We have 11 crystals that contain lanthanum, and we want to find one with a formation energy of -0.88 eV/atom, within 0.08 eV/atom. The formation energy is calculated with PBEsol in VASP 6.6.1, one candidate at a time.

Before we begin, it helps to look at the volume per atom of each candidate. The values come from earlier calculations and are shown below.

\begin{tabular}{lrr}
\hline
candidate & structure & volume per atom (Å³) \\
\hline
LiLaSn2O6 & P4/mmm & 13.2 \\
LaNb2AgO7 & I-4m2 & 14.4 \\
SrLa2FeO6 & R-3 & 13.6 \\
LaTaGe2O6 & C2/m & 14.7 \\
LaIr3SiGe & P6/mmm & 17.0 \\
La2CdGeO6 & P4/mmm & 13.0 \\
La2Bi & I4/mmm & 32.7 \\
LaScAlBiO6 & I-4 & 11.8 \\
La3Y3TaNbO14 & P1 & 13.7 \\
La2I3Br3 & P-6 & 33.7 \\
LaYCd4Co4As4 & Pm & 17.8 \\
\hline
\end{tabular}

Among crystals that contain lanthanum, a larger volume per atom mostly goes together with a higher formation energy, as earlier results show. This gives us a useful hint for choosing the next candidate.

1. We begin the search with La2Bi. The result is -0.78 eV/atom.
2. To bring the value down, a crystal with a smaller volume per atom is needed. LaIr3SiGe, with a volume per atom of 17.0 Å³, gives -0.83 eV/atom.

This matches the target of -0.88 eV/atom, so this crystal is the one we were looking for. The search took two runs.